The task in this entry is to find the strain along [010] under uniaxial stress at which the volume per atom of HfTiSi2 (Pmc2_1) comes to 15.536 Å³, with a tolerance of 0.010 Å³. I use PBEsol in GPAW. I can only run calculations at the following settings: -3, -2, -1 and 0 %.

At 0 % the result is 15.768 Å³. With the value too high at this point, I use the fact that stretching a crystal usually gives it more volume. Accordingly I run −2 % next, which gives 15.606 Å³. A straight line through the last two runs reaches the target at about −2.9 %. The nearest setting available is −3 %, which gives 15.533 Å³. This meets the target of 15.536 Å³ within the tolerance, so no further run is needed.